**TiAl3 (I4/mmm): finding the strain along [110] under uniaxial stress that gives the wanted volume per atom**

I want to know at which strain along [110] under uniaxial stress the volume per atom of TiAl3 (I4/mmm) reaches 15.746 Å³, within 0.010 Å³. I answer this with PET-OMat-S calculations in UPET. The available runs cover -2.4, -1.6, -0.8 and 0 % and nothing in between.

The run at −1.6 % comes out at 15.646 Å³. At this point the value was too low, and it is known that stretching a crystal usually gives it more volume. Following that, I tried 0 %, which gave 15.845 Å³. Drawing a straight line through the last two results puts the target at about −0.80 %. At −0.8 %, the nearest setting I can use, the result is 15.745 Å³. This lies close enough to the target of 15.746 Å³, and I stopped after three runs.